For SnS (Cmcm), we search for the biaxial strain in the (001) plane that gives a density of 5.15 g/cm³, with a tolerance of 0.01 g/cm³. The calculations use SCAN+rVV10 in VASP 6.6.1. The available settings are 0, +1, +2 and +3 %. Nothing in between can be computed.

Starting at 0 %, we obtain 5.26 g/cm³.

A value that is too high has to be corrected, and because stretching a crystal usually lowers its density, the correction means going to +1 %. That run gives 5.18 g/cm³.

We moved in the right direction but are not there yet. The next run, further on at +2 %, gives 5.11 g/cm³.

The target of 5.15 g/cm³ lies between the results for the neighbouring settings +1 % and +2 %, but neither result is within the tolerance. The closer of the two is +1 %, with 5.18 g/cm³. A straight line between the two results reaches 5.15 g/cm³ at about +1.4 %.

The table below lists every run described above, in the order in which it was made.

| strain (%) | density (g/cm³) |
|---|---|
| 0 | 5.26 |
| 1 | 5.18 |
| 2 | 5.11 |